Take NaAlSi (P4/nmm). We change its biaxial strain in the (001) plane until the mean nearest-neighbour distance is 2.738 Å, within 0.002 Å. The calculations are PET-OMat-S, done in UPET 0.3.1. The catch is that runs exist for -2, -1, 0, +1 and +2 % and for nothing in between.

The first run is at 0 %. It gives 2.765 Å.

Right now we are too high. From physics, stretching a crystal usually moves its atoms apart. So the next run should use -2 %. That run gives 2.737 Å.

This meets the target 2.738 Å within the tolerance. No more runs are needed.

For exactly 2.738 Å, interpolation between the runs points to about -1.93 %.